The question is at which biaxial strain in the (001) plane the density of SnO2 (rutile) reaches 7.115 g/cm³, within 0.010 g/cm³. Calculations with LDA in CP2K answer it. Calculations are available only at 0, +0.75, +1.5 and +2.25 %.

A first calculation at +0.75 % gives 7.044 g/cm³.

It is known that stretching a crystal usually lowers its density. As the current value is too low, the next run uses 0 % and gives 7.116 g/cm³. The search thus ends after two runs, the target of 7.115 g/cm³ being met within the tolerance.